### Screening crystals that contain silicon for a desired band gap

This section searches 12 crystals that contain silicon for one whose band gap equals 2.2 eV, allowing a deviation of 0.2 eV. Each candidate is calculated separately in Quantum ESPRESSO 7.5 with PBE. For each candidate, the mean nearest-neighbour distance has been determined in previous calculations, as summarised in the table below.

```
candidate    structure  mean nearest-neighbour distance (Å)
LiSiBO4            I-4                                1.585
SiPb3             P3m1                                2.801
Fe3Si            Pm-3n                                2.325
Sc2ZrSiO7       Cmc2_1                                1.894
Si5Ge2C            I-4                                2.118
MnSiCO              Cm                                1.857
Zr3SiGe2O12         P2                                1.778
ZrSiO4           F-43m                                1.688
VMn2Si         Heusler                                2.454
Al2SiO5           Pnma                                1.692
CoPt2Si6        I4/mmm                                2.415
Co2PtRuSi8      P4/mmm                                2.347
```

As earlier results for crystals that contain silicon show, those with a larger mean nearest-neighbour distance mostly have a smaller band gap, and this relationship informs the order in which candidates are examined. The first candidate is Al2SiO5, with a band gap of 5.0 eV. To lower the result, a candidate with a larger mean nearest-neighbour distance is selected, namely Si5Ge2C (2.118 Å). It yields 0.3 eV. A linear estimate from the last two results puts the target near a mean nearest-neighbour distance of 1.946 Å. The closest remaining candidate is Sc2ZrSiO7 (1.894 Å), which yields 2.3 eV. This crystal is therefore the one that was sought, and the search ends after three runs.